## ScAlN2 (Cm): solving for the strain along [001] under uniaxial stress that yields a given effective electron mass

At what strain along [001] under uniaxial stress does ScAlN2 (Cm) reach an effective electron mass of 1.007 mₑ, to within 0.030 mₑ? To find out, we run PBE calculations in VASP at several settings. You can choose from -3, -1.5, 0 and +1.5 %. Other settings cannot be run.

Our first setting is 0 %, which gives 1.183 mₑ. Too high so far. A second run at −3 % will show which direction to take, and it gives 0.899 mₑ.

Drawing a straight line through the last two points puts the target near −1.9 %. We run at −1.5 %, the closest setting we can use, and get 1.019 mₑ. This meets the target within the tolerance. The search took three runs in total.